Matching the mean nearest-neighbour distance of Ba2TiSnO6 (P4mm) to a goal through the shear strain between [001] and [100]

We want to find the shear strain between [001] and [100] at which Ba2TiSnO6 (P4mm) has a mean nearest-neighbour distance of 2.1259 Å, give or take 0.0006 Å. To find it, we run PBEsol calculations in VASP 6.6.1. The available settings are limited to 0, +1.5, +3 and +4.5 %.

At 0 %, the first calculation yields 2.1303 Å. The first run already used a setting at one end of the range, and its result came out too high. That leaves only the settings on one side, so the next run uses +3 %, which gives 2.1249 Å. The target lies between the results at 0 % and +3 %, so we try +1.5 %, which lies between them. It gives 2.1277 Å. Here the search finds no suitable setting. Neighbours +1.5 % and +3 % give results on either side of 2.1259 Å, and both are outside the tolerance. The best we can do is +3 %, at 2.1249 Å. Interpolating in a straight line between the two results, the target would be reached at about +2.5 %.